**Density of states near the Fermi level of Ni4ReMo (C2/m) as a function of thickness of a film with (100) faces**

For Ni4ReMo (C2/m), the thickness of a film with (100) faces is sought at which the density of states near the Fermi level equals 0.974 states/eV per atom to within 0.030 states/eV per atom. The runs are done with PBE in Quantum ESPRESSO. The available settings are limited to 3.8, 7.6, 11.5 and 15.3 Å.

The first run, at 3.8 Å, gives 2.167 states/eV per atom. With the extreme setting, the first result was too high. The search therefore continued on the one remaining side with 11.5 Å, which gave 0.982 states/eV per atom. This meets the target of 0.974 states/eV per atom within the tolerance, and the search stops after two runs.